**Locating a prescribed band gap within crystals of space group P6_3/mmc that contain sulfur**

Target: a band gap of 1.24 eV, within 0.07 eV. Candidates: 10 crystals of space group P6_3/mmc that contain sulfur. Method: PBEsol in Quantum ESPRESSO, one candidate per run.

Previous calculations provide the following volume per atom for the candidates.

```
candidate  volume per atom (Å³)
NaS                      21.741
BaMoS3                   21.897
BaS                      38.545
Hf2CS                    14.476
Zr2As2S                  21.383
BaSnS3                   25.143
PbS                      31.324
Ti2CS                    12.081
Cs3AuS                   48.492
Zr2CS                    15.017
```

The search is guided by earlier results for crystals of space group P6_3/mmc that contain sulfur, in which a larger volume per atom mostly came with a larger band gap.

1. The calculation for BaSnS3 comes first and yields 0.28 eV.
2. This is too low, so the next candidate has a larger volume per atom: PbS, with 31.324 Å³. It gives 1.28 eV.

This matches 1.24 eV within the tolerance. The search ends here.